Among 14 crystals with the hcp structure, we seek one whose minimum optical phonon frequency is 34.04 cm⁻¹, to within 4.00 cm⁻¹. Runs in SevenNet with SevenNet-0 give the minimum optical phonon frequency candidate by candidate.

The volume per atom of each candidate is known from earlier calculations and appears below.

| candidate | volume per atom (Å³) |
|---|---|
| Ta | 18.79 |
| Zr | 23.48 |
| Ni | 10.79 |
| Fe | 10.25 |
| Ir | 14.58 |
| Al | 16.46 |
| Nb | 18.97 |
| Pt | 15.74 |
| Pd | 15.47 |
| Ag | 18.09 |
| Hf | 22.49 |
| Ti | 17.41 |
| Ru | 13.95 |
| Co | 10.78 |

For crystals with the hcp structure, earlier results link a larger volume per atom to a lower minimum optical phonon frequency in most cases. The search uses this to pick candidates.

The first candidate is Nb, with a minimum optical phonon frequency of 58.40 cm⁻¹. Since the value is too high, we choose Hf, whose volume per atom is larger at 22.49 Å³. Its result is 35.39 cm⁻¹. The result matches the target of 34.04 cm⁻¹ within the tolerance. This is the crystal the search looks for.